### Finding the pressure that gives RuMo (WC type) a chosen Fermi velocity

We want to find the pressure at which RuMo (WC type) has a Fermi velocity of 5.254 ×10⁵ m/s, give or take 0.007 ×10⁵ m/s. To find it, we run PBEsol calculations in the unnamed plane-wave code. The available settings are limited to 0, 2.5, 5 and 7.5 GPa.

At 0 GPa, the first calculation yields 5.106 ×10⁵ m/s.
The first run already used a setting at one end of the range, and its result came out too low. That leaves only the settings on one side, so the next run uses 2.5 GPa, which gives 5.159 ×10⁵ m/s.
The last two runs, joined by a straight line, put the target at roughly 7.0 GPa. At 7.5 GPa, the closest setting to that, the result is 5.253 ×10⁵ m/s.
The result is close enough to the target, so we are done after three runs.